### Zr3Ag3Hg2 (Pmm2): finding the pressure that gives a chosen lattice parameter c

The task is to find the pressure that gives Zr3Ag3Hg2 (Pmm2) a lattice parameter c of 5.22 Å, to within 0.01 Å. The lattice parameter c is calculated with PET-MAD-S 1.6 in UPET 0.3.1. The settings open to calculation are 0, 2, 4 and 8 GPa.

The first run, at 0 GPa, gives 5.41 Å.

The value so far is too high. It is known that pressure usually shortens the lattice parameters. The next setting is therefore 4 GPa, on the side this points to. It gives 5.30 Å.

By a linear estimate, the target lies at about 6.9 GPa. The closest setting we can use is 8 GPa, which gives 5.21 Å.

With this result the target is met within the tolerance. In total the search took three runs.